The exercise asked which of 13 films with (100) faces that contain silicon had a work function of 4.51 eV, within 0.04 eV. The work function was calculated with PBEsol in GPAW, one candidate at a time.

Each candidate's mean nearest-neighbour distance had been calculated earlier. The values were as follows.

```
candidate        crystal structure                     film  mean nearest-neighbour distance (Å)
TiPtSi2(100)                Pmn2_1                    5.3 Å                               2.4666
CoRuSi2(100)                  P2_1                    4.6 Å                               2.3169
AlPt4Si3(100)                    –  11 Å, Al at the surface                               2.4136
TaMoSi2Ge2(100)               C2/m                    4.1 Å                               2.5361
ScSi(100)                     Cmcm                    7.9 Å                               2.5571
ScCo2Si2(100)               I4/mmm                    5.6 Å                               2.3278
Zr2TiCoSi4(100)                  –   7 Å, Co at the surface                               2.4420
ZrCuSi2(100)                P4/nmm                    3.7 Å                               2.3676
Si5Ge4C(100)                  Imm2                    7.5 Å                               2.1860
HfTiSi2Ge2(100)                 C2                    8.7 Å                               2.5665
HfTi2Si6(100)                    –   7 Å, Hf at the surface                               2.4854
Y2AlSi2(100)                  Immm                    8.1 Å                               2.6533
CoNiSiGe(100)                 P2_1                   13.5 Å                               2.3210
```

The choice was guided by earlier results for films with (100) faces that contain silicon: among them, a larger mean nearest-neighbour distance mostly came with a smaller work function.

Starting with Zr2TiCoSi4(100), we found a work function of 4.19 eV. The value lay below the target, so the search moved to a smaller mean nearest-neighbour distance. For ScCo2Si2(100), with 2.3278 Å, the calculation gave 4.53 eV. The value was close enough to 4.51 eV, and the search stopped with this crystal.